# Finding the pressure that gives ScZn2Se3F (P-6m2) its wanted lattice parameter c

At which pressure does the lattice parameter c of ScZn2Se3F (P-6m2) reach 9.646 Å, within 0.010 Å? Calculations with PBEsol in Quantum ESPRESSO answer this. Only the settings 0, 2, 4 and 8 GPa are available for a run, and the search stays within them.

The first run, at 0 GPa, gives 9.924 Å. At this point the value is too high. The next run uses 2 GPa, because pressure usually shortens the lattice parameters, and it gives 9.847 Å. A linear estimate from the last two runs puts the target near 7.2 GPa. We run the nearest available setting, 8 GPa, and obtain 9.651 Å. That is close enough to the target of 9.646 Å, and the search ends here.